**A search over crystals of three elements for a given density**

Using PBEsol in GPAW, the density of 11 crystals of three elements is calculated one at a time until one comes to 5.8 g/cm³, within 0.2 g/cm³.

For every candidate the mean atomic mass is already available, as shown in the following table.

```
candidate	structure	mean atomic mass (u)
Pd4Si3Ge	P2_1/m	72.82
NiAuGe2	Pmn2_1	100.23
CsHfF3	cubic perovskite	73.68
CuSbS2	Pmn2_1	62.36
Ce2SnO6	P-3m1	54.99
CdAu10Sn	C2	183.40
Co3RuSi4	R3	48.78
Sn2TeSe	R-3m	111.00
ScTiCu2	P4/mmm	54.98
Mg4Cl5F3	P-43m	27.62
LaScO3	P3m1	46.37
```

For crystals of three elements, earlier results suggest that the mean atomic mass and the density mostly rise together: a higher mean atomic mass tends to mean a higher density. I chose the candidates with this in mind.

1. Starting with Co3RuSi4, the result was 7.2 g/cm³.
2. Since the result is above the target, I moved to a lower mean atomic mass and took Mg4Cl5F3 (27.62 u), which gave 2.7 g/cm³.
3. The linear estimate from the last two results is a mean atomic mass of about 42.20 u. The remaining candidate nearest to that is LaScO3, at 46.37 u, and it gave 5.7 g/cm³.

Since that is close enough to 5.8 g/cm³, this crystal is the one the search was meant to find, and the search ends after three runs.